There are 11 crystals that contain indium to choose from, and the target is an effective electron mass of 0.070 mₑ, within 0.010 mₑ. Each candidate gets its own r2SCAN calculation in VASP 6.6.1. These values rest on structures that had already been relaxed with a different method, PBE.

Each candidate's minimum direct gap has been calculated before, and the values are listed below.

```
candidate,structure,minimum direct gap (eV)
YInSi2O7,C2,4.1
AlIn5N6,P31m,0.5
Al2Ga2InAs5,Cm,1.0
AlInS3,P6_3/mmc,1.6
AlIn3As4,P-43m,0.5
YInN2,R-3m,2.2
AlGa2InO6,R3,3.2
In2GeSnO7,Cm,2.2
GaInTl2Se4,I-42m,1.0
ScGa2InO6,R3,3.3
Sc3In2N5,I4/mmm,1.0
```

Among crystals that contain indium, a larger minimum direct gap has mostly gone together with a larger effective electron mass in earlier results, and that pattern guides the search.

To begin, AlInS3 is calculated. Its effective electron mass is 0.172 mₑ. Too high, then. Next is AlIn5N6, whose minimum direct gap of 0.5 eV is smaller, and it yields 0.069 mₑ. That matches the target of 0.070 mₑ, so this crystal is the one sought.